Finding a given ionisation energy among sheets that contain tin

An ionisation energy of 5.81 eV, within 0.06 eV, is sought among 14 sheets that contain tin. The ionisation energy of each candidate is obtained separately from a PBEsol calculation in SIESTA 5.4.2.

For each candidate the band gap is already known from earlier calculations, and these values are collected in the following table.

```
candidate,band gap (eV)
ZrSnS4,1.25
HfMoSnS6,0.26
CrSnTe3,0.24
SnBrN,1.31
SnPbBr4,2.24
SnSe2,0.79
SnO2,2.54
ZrSn2S6,0.82
HfSnS4,0.22
GeSnSe4,0.26
TiSn2S6,0.48
SnPbI4,2.19
SnSb2Te4,0.67
HfSn2Se6,0.24
```

Within sheets that contain tin, previous results suggest that a larger band gap usually comes with a higher ionisation energy, so the band gap serves as a guide.

The crystal CrSnTe3 comes first, and its ionisation energy turns out to be 4.92 eV. To bring the result up, a crystal with a larger band gap is needed, and ZrSnS4, with a band gap of 1.25 eV, gives 6.49 eV. A linear estimate through the previous two points places the target at a band gap near 0.81 eV. Of the untried candidates, ZrSn2S6 with 0.82 eV lies closest and comes out at 6.44 eV. Since the result lies above the target, the next candidate should have a smaller band gap. The crystal HfMoSnS6, with 0.26 eV, gives 5.82 eV. The value is close enough to the target of 5.81 eV, so the search ends with this crystal.